For Al3AsP2 (P3m1), the shear strain between [11-20] and [1-100] giving a minimum direct gap of 2.259 eV, with a tolerance of 0.010 eV, was searched for. The calculations were carried out at the PBEsol level using GPAW 26.7.0. Runs are available at 0, +1.12, +2.25 and +3.38 % only.

The first run, at +3.38 %, gave 2.181 eV.

A value below the target was obtained in the first run, which used a setting at one end of the range. The search is therefore continued on the one remaining side, with +2.25 %. The result is 2.239 eV.

Although the change was in the right direction, it was insufficient. A run at +1.12 %, further on, yielded 2.292 eV.

Between +1.12 % and +2.25 %, which are neighbours among the available settings, the target of 2.259 eV is passed, but neither of their results falls within the tolerance. The result closest to the target is that of +2.25 %, with 2.239 eV. By a straight line between the two results, the target would be reached at about +1.8 %.